## Picking one of the crystals that contain copper by its density

I searched 12 crystals that contain copper for one with a density of 4.886 g/cm³, allowing 0.400 g/cm³ either way. The density of each candidate came from a separate PBE calculation in CP2K. Before starting, we already had the mean atomic mass for all candidates, given in the following table.

```
candidate	mean atomic mass (u)
Ni4CuAgSn2 (R-3m)	80
Al3Cu3Ir2 (P-6m2)	82
Cu3AsP (Pmm2)	59
CuRu2 (P4/mmm)	89
Al3Cu (C2/m)	36
Li2CuSn (Heusler)	49
Cs2AlCuCl6 (Fm-3m)	57
CuIr (P4/mmm)	128
AlInCu2O4 (C2/m)	42
Ti2CuPt (P4mm)	89
GaCuSe2 (P4/mmm)	73
CuAu (Pmmn)	130
```

The choice is guided by earlier results for crystals that contain copper: in those, a higher mean atomic mass mostly came with a higher density.

The first candidate is Ti2CuPt, and its density comes out at 9.615 g/cm³.

The value is too high. Going to a lower mean atomic mass leads to Li2CuSn at 49 u, which gives 5.055 g/cm³.

This is close enough to the target of 4.886 g/cm³, so the search ends here, after two runs.